### The ionisation energy of Cd3HgTe4 (Cm) as the thickness of a film with (010) faces is varied

We want to know the thickness of a film with (010) faces for which the ionisation energy of Cd3HgTe4 (Cm) comes to 5.323 eV within 0.010 eV. Calculations with PBEsol, carried out in VASP, will tell us. The calculations in this exercise can only be run at the following settings: 4.6, 6.9, 9.2 and 11.5 Å.

As a starting point we take 4.6 Å, and the result is 5.470 eV. Since the first run already sat at an end of the range and came out too high, the search can only move the other way. 9.2 Å gives 5.322 eV. That is close enough to the target of 5.323 eV, and the search stops after two runs.